# Finding the biaxial strain in the (001) plane at which TaNbO5 (Pm) reaches a set volume per atom

Goal: a volume per atom of 13.88 Å³ for TaNbO5 (Pm), within 0.03 Å³, by adjusting the biaxial strain in the (001) plane. All runs use PBEsol in the unnamed plane-wave code. Runs are possible at -1.6, -0.8, 0, +0.8 and +1.6 %, and at no settings outside this list.

The first run, at +1.6 %, gives 14.06 Å³. At this point the result was too high. It is known that stretching a crystal usually gives it more volume, so the next run used +0.8 % and gave 13.90 Å³. This result is close enough to the target of 13.88 Å³, and I end the search after two runs.